At which biaxial strain in the (001) plane does the density of V3C2F (P-4m2) come to 5.166 g/cm³ within 0.007 g/cm³? This was determined from a series of PBE calculations performed with VASP 6.6.1. Runs are available at -0.75, 0, +0.75 and +1.5 % and at no other settings.

The initial setting of 0 % results in 5.216 g/cm³. Given that stretching a crystal usually lowers its density, and that the value found so far is too high, the search continues at +0.75 %. The result there is 5.167 g/cm³. With the target of 5.166 g/cm³ now matched within the tolerance, the search ends after two runs.